At which pressure does the lattice parameter a of ZrNCl (R-3m) equal 3.5997 Å, within 0.0020 Å? The question is answered by vdW-DF-cx calculations in SIESTA 5.4.2. Results may be obtained at 0, 1.5, 3 and 4.5 GPa, but not at intermediate or other settings.

Starting at 1.5 GPa, the calculation gives 3.5889 Å. At this stage the result was too low. It is known that pressure usually shortens the lattice parameters. Accordingly, the search moved to 0 GPa, where the calculated value was 3.6010 Å. This satisfies the tolerance. In total the search comprised two runs.